Using vdW-DF-C09 in SIESTA 5.4.2, we calculate the formation energy of 11 crystals that contain tungsten, one at a time, until we find one at -2.1699 eV/atom within 0.0900 eV/atom. Earlier calculations provide the volume per atom of every candidate, as listed here.

```
candidate  structure  volume per atom (Å³)
WO3             Cmcm                  14.0
TiWO4           Cmmm                  10.8
W2TeSe2S        P3m1                  20.8
Ti4AlW2Sn       R-3m                  16.3
RhW        CsCl type                  15.0
WMoO6             Pm                  12.3
ReWSe2S2        P3m1                  18.6
HfWN              Cm                  13.4
WMoO4          P-6m2                  11.3
PtWSe4          P3m1                  20.9
TaNbW4          Cmme                  16.3
```

Among crystals that contain tungsten, a larger volume per atom usually goes with a higher formation energy, according to earlier results. This helps us decide which candidate to try next.

First up is TaNbW4. Its formation energy is -0.0626 eV/atom.

Too high. The next candidate should have a smaller volume per atom, so we pick TiWO4, with 10.8 Å³, and get -2.7161 eV/atom.

Joining the last two results with a straight line points to a volume per atom of about 11.9 Å³. Among the remaining crystals, WMoO6 is closest with 12.3 Å³. It yields -2.1844 eV/atom.

WMoO6 meets the target with -2.1844 eV/atom, after three runs.